### Finding the strain along [0001] under uniaxial stress that gives Al4Pt3Ir (R3) a target transverse strain

At which strain along [0001] under uniaxial stress does the transverse strain of Al4Pt3Ir (R3) reach 0.7 %, within 0.1 %? I answer this with PBE calculations in the unnamed code. Only the settings -2, -1, +1 and +2 % can be calculated here.

The run at +2 % comes first and gives -0.7 %. The last result was too low. Since a crystal that is stretched in one direction usually shrinks across it, the target lies toward +1 %, and that run gave -0.3 %. The last step went the right way but not far enough, so I go on to -2 %. It gives 0.7 %. With this, the search is done. The result is within the tolerance, and it took three runs.